The search covers 11 crystals that contain terbium. The goal is a volume per atom of 15.51 Å³, within 0.30 Å³. Each candidate is calculated in turn with PBE in VASP 6.6.1. Known beforehand is the mean atomic mass of every candidate:

| candidate | mean atomic mass (u) |
|---|---|
| Tb3Ni3As4 (I-43d) | 95.3 |
| Tb2Ni12As7 (P-6) | 73.6 |
| Tb3GaNi5 (Imma) | 93.3 |
| Tb3Mn6Si2Ge (P6_3/mmc) | 77.9 |
| Tb2GaFe3Sn4 (Cmc2_1) | 103.0 |
| TbMn2S4 (Cccm) | 56.7 |
| Tb2Cr6AsP4 (I4/mmm) | 63.7 |
| TbIn4Fe6Si2 (P6/mmm) | 77.6 |
| TbMnPt (Pmc2_1) | 136.3 |
| TbIn2Ni9 (P4/mbm) | 76.4 |
| TbMg2Co9 (P6_3/mmc) | 61.5 |

Earlier results for crystals that contain terbium show that a higher mean atomic mass mostly goes with a larger volume per atom. This guides the choice among the candidates.

Tb3Mn6Si2Ge goes first and gives 16.30 Å³. That is too high. The next candidate has a lower mean atomic mass. It is Tb2Ni12As7, at 73.6 u, and it gives 13.85 Å³. Since this falls short of the target, the search moves to a higher mean atomic mass. TbIn4Fe6Si2 has 77.6 u and gives 15.64 Å³. Its value meets the target of 15.51 Å³. This is the crystal that was looked for.